**Matching a prescribed minimum optical phonon frequency within a set of crystals of space group R3m**

This section seeks, among 13 crystals of space group R3m, one whose minimum optical phonon frequency is 108.95 cm⁻¹ within 4.00 cm⁻¹. Each candidate is calculated in turn with PET-OMat-S in UPET 0.3.1. From earlier calculations, the bulk modulus is available for every candidate. These values appear in the table that follows.

| candidate | bulk modulus (GPa) |
|---|---|
| Ti2NbMoC4 | 279.9 |
| Sc4AlIn2N7 | 188.6 |
| VCoNiSi3 | 160.3 |
| Ge4SnTe4S | 29.8 |
| AlGa4P5 | 76.4 |
| CdSiAs2 | 50.5 |
| HfTiN2 | 189.3 |
| MgGeSeS | 54.7 |
| Ga5Sb4As | 46.3 |
| Al2CoNi | 128.7 |
| CrCdS2 | 57.8 |
| Al5Sb4P | 52.9 |
| Zr2Co2SbP | 145.1 |

The choice of the next candidate draws on earlier results for crystals of space group R3m: there, a higher bulk modulus mostly accompanies a higher minimum optical phonon frequency.

Starting with HfTiN2, the calculation gives 139.68 cm⁻¹. To bring the value down, the next candidate is Zr2Co2SbP, whose bulk modulus is lower at 145.1 GPa. The result is 124.17 cm⁻¹. According to a linear estimate from the last two results, the target lies at a bulk modulus of about 101.7 GPa. Among those left, AlGa4P5 is nearest (76.4 GPa) and gives 56.80 cm⁻¹. A straight line through the last two results puts the target at a bulk modulus of about 129.6 GPa. Of the candidates left, Al2CoNi comes nearest at 128.7 GPa, and it gives 110.64 cm⁻¹. Al2CoNi meets the target with 110.64 cm⁻¹, after four runs.